Consider 11 sheets that contain sulfur. Using PBE+D3(BJ) in VASP, we calculate the minimum direct gap candidate by candidate until one reaches 1.15 eV within 0.04 eV.

From earlier calculations we have the mean nearest-neighbour distance for each candidate. These values are shown below.

```
candidate,form,mean nearest-neighbour distance (Å)
TiSn2S6,2 layers,2.499
Zr3Se2S4,2 layers,2.578
InS,"turned 180°, S over In",2.534
MoS2,"turned 180°, S over a hollow",2.400
WSeS,"turned 180°, S over W",2.454
ScBiTe2S,single layer,2.875
In4TeSeS2,single layer,2.597
ZrSeS,"turned 180°, Se over S",2.601
WMoTe3S,3 layers,2.564
WMo2Se2S4,2 layers,2.427
Bi2Sb2Te4SeS,2 layers,2.935
```

Earlier results for sheets that contain sulfur show that mean nearest-neighbour distance and minimum direct gap mostly move in opposite directions, so that a larger mean nearest-neighbour distance tends to go with a smaller value of minimum direct gap. We use this to guide the choice among the candidates.

The first candidate is Bi2Sb2Te4SeS, and its minimum direct gap comes out as 0.45 eV. That falls short, so we pick a candidate with a smaller mean nearest-neighbour distance, namely ZrSeS (2.601 Å), which yields 1.13 eV. We have therefore found the crystal we were looking for, after two runs in total.